Choosing a crystal with a set effective electron mass from a group of crystals that contain tin

The question was which of 9 crystals that contain tin would reach an effective electron mass of 0.261 mₑ, to within 0.030 mₑ. To answer it, the effective electron mass was calculated for one candidate after another with r2SCAN, using GPAW. The table below lists the band gap of each candidate, taken from earlier calculations.

| candidate | structure | band gap (eV) |
|---|---|---|
| Na2SnAs2 | Ibam | 1.0 |
| SiGeSn4O8 | P3m1 | 1.4 |
| WSnO5 | Pmn2_1 | 1.2 |
| Cd2Sn2AsP3 | C2 | 0.6 |
| Ge5SnTeSe5 | P3m1 | 0.4 |
| SnAs2H5CI3 | Amm2 | 1.0 |
| ZrHf3Sn4S16 | P2/m | 0.7 |
| Sr2MgSn2O7 | P-42_1m | 2.9 |
| ZnCu2SnSeS3 | C2 | 0.4 |

The choice was guided by earlier results for crystals that contain tin, in which a larger band gap was mostly found together with a larger effective electron mass.

1. For the first candidate, Cd2Sn2AsP3, the effective electron mass was 0.051 mₑ.
2. To bring the value up, a candidate with a larger band gap was needed. The choice was WSnO5, at 1.2 eV, and its result was 0.729 mₑ.
3. From a straight line through the last two results, the target corresponded to a band gap of about 0.8 eV. Among the candidates left, ZrHf3Sn4S16 was nearest at 0.7 eV. Its result was 0.247 mₑ.

This crystal was therefore the one sought, found after three runs.